The task is to find which of 13 crystals of space group Ama2 has an effective hole mass of 0.29 mₑ, within 0.06 mₑ. Single-candidate runs with PBEsol in GPAW 26.7.0 are used.

The band gap of each candidate, known from earlier calculations, is listed below.

| candidate | band gap (eV) |
|---|---|
| ZnIn2Se4 | 0.7 |
| Zn2AlCuTe4 | 0.7 |
| Lu2ScTaO7 | 3.3 |
| TaTlCu2S4 | 1.6 |
| Ga2HgS4 | 0.6 |
| MgAg2GeS4 | 0.6 |
| ZnIn2S4 | 1.3 |
| GaInCdS4 | 1.2 |
| Mg2SiSnN4 | 0.8 |
| Ga2CdS4 | 0.9 |
| Ag2GePbO4 | 1.3 |
| In2CdS4 | 1.0 |
| La2YNbO7 | 2.9 |

The selection uses a trend seen in earlier results for crystals of space group Ama2: a larger band gap mostly comes with a larger effective hole mass. The first candidate is Lu2ScTaO7. Its effective hole mass comes out as 1.67 mₑ. Too high. Moving to a smaller band gap, TaTlCu2S4 (1.6 eV) is calculated next and gives 1.05 mₑ. Above target, so the next choice is ZnIn2Se4, with a smaller band gap of 0.7 eV. It yields 0.25 mₑ. With 0.25 mₑ, ZnIn2Se4 lies within the tolerance. The search ends after three runs.